Task: which of 13 crystals that contain selenium has a minimum direct gap of 0.486 eV, within 0.080 eV? We calculate the minimum direct gap with PW91 in VASP, one candidate at a time. The crystal structures were relaxed beforehand with another method, PBE.

For every candidate, the mean atomic mass is known in advance. Here it is.

| candidate | structure | mean atomic mass (u) |
|---|---|---|
| Ga2Se3 | Cc | 75.27 |
| Zn3SeS2 | C222 | 56.54 |
| ScSnSe2I | I-4m2 | 89.70 |
| Rb3SbSe4 | I-42m | 86.76 |
| Pb3TeSe2 | C2/m | 151.19 |
| MgPb4Te2Se3 | R3m | 134.52 |
| Rb3VSe4 | I-42m | 77.90 |
| Rb3TaSe4 | I-42m | 94.15 |
| Pb4SeS3 | R-3m | 125.49 |
| PbSeO3 | P2_1/m | 66.83 |
| GeSe2 | Fdd2 | 76.86 |
| SnPb2Se2S | P3m1 | 120.52 |
| Sn2Pb4TeSeS4 | Amm2 | 116.75 |

This rule holds for crystals that contain selenium in earlier results: if the mean atomic mass is higher, the minimum direct gap is mostly smaller. It guides the search.

The search begins with MgPb4Te2Se3, which gives 0.648 eV. The result is too high, so we go to a higher mean atomic mass. The next candidate is Pb3TeSe2 (mean atomic mass 151.19 u). We get 0.526 eV. This matches the target of 0.486 eV. The search ends here.